We look for the strain along [100] under uniaxial stress that brings the volume per atom of Ti3Nb2N5 (I4/mmm) to 9.865 Å³ within 0.006 Å³, calculating with PBEsol in Quantum ESPRESSO. The possible settings for a run are limited to 0, +1, +2 and +3 %, so the answer has to be found among these values.

The first run, at +3 %, gives 9.950 Å³.

The present result is too high, and stretching a crystal usually gives it more volume. This points to +1 % as the next setting. There the value comes out at 9.867 Å³. The result lies close enough to the target of 9.865 Å³, and the search stops after two runs.